# GaAs (wurtzite): locating a target band gap as a function of thickness of a film with (10-10) faces

The thickness of a film with (10-10) faces required for the band gap of GaAs (wurtzite) to reach 1.9 eV, within a tolerance of 0.1 eV, is located by a series of PBE runs in SIESTA. Structural relaxation was performed separately, using PBEsol, before the properties were computed. Calculations were restricted to 3.5, 6.9, 10.4 and 13.9 Å.

At 6.9 Å, a value of 1.2 eV is obtained.

As this value lies below the target and the direction of change is not yet known, a second run is performed at 3.5 Å, giving 1.9 eV. The result falls within the tolerance, and the search was terminated at this point.